### A survey of crystals that contain chromium for a prescribed density

The search covers 15 crystals that contain chromium, of which one with a density of 9.018 g/cm³, to within 0.300 g/cm³, is required. Each candidate is calculated individually with r2SCAN in the unnamed code. For each candidate, the mean atomic mass is already available and is listed below.

| candidate | structure | mean atomic mass (u) |
|---|---|---|
| Hf2CrWN2 | P4mm | 103.47 |
| ZrCrN2 | P-3m1 | 42.81 |
| KLaCr2O6 | P4/mmm | 37.80 |
| CrMoP2 | P-3m1 | 52.47 |
| CrCo2Si | Heusler | 49.49 |
| Sc6Cr2CN | Fm-3m | 39.97 |
| Rb3Cr2Cl9 | P6_3/mmc | 48.53 |
| TaCr2 | P6_3/mmc | 94.98 |
| CrWPO | P4/nmm | 70.70 |
| LiCr3O8 | Pnnm | 24.24 |
| Cr2Pd5Pt | I4/mmm | 103.90 |
| NbCrMo | P3m1 | 80.28 |
| NaCrO2 | R-3m | 26.75 |
| MnCr2S4 | spinel | 41.02 |
| CrNi4 | I4/m | 57.35 |

Previous results for crystals that contain chromium indicate that the density is mostly higher where the mean atomic mass is higher. This relation informs the selection.

CrMoP2 is calculated first and gives 6.532 g/cm³.

Since the value falls short of the target, the next candidate should have a higher mean atomic mass. The choice falls on CrWPO (70.70 u), which gives 7.212 g/cm³.

This result is too low, so a crystal with a higher mean atomic mass is taken next: NbCrMo, with a mean atomic mass of 80.28 u. It gives 8.885 g/cm³.

This identifies the crystal sought, and the search concludes after three runs.